The biaxial strain in the (0001) plane at which the in-plane stress of WSe2 (P6_3/mmc) reaches 5.131 GPa, within 0.600 GPa, is determined from PBE+D3(BJ) calculations performed with VASP 6.6.1. No settings other than -2.4, -1.2, +1.2 and +2.4 % were available for the calculations.

An initial run at +1.2 % yields 2.672 GPa. Because more stretching needs more tensile stress and the current value was too low, +2.4 % was chosen for the next run, giving 5.112 GPa. With this value, the target of 5.131 GPa is reached within the tolerance after two runs, and the search was stopped.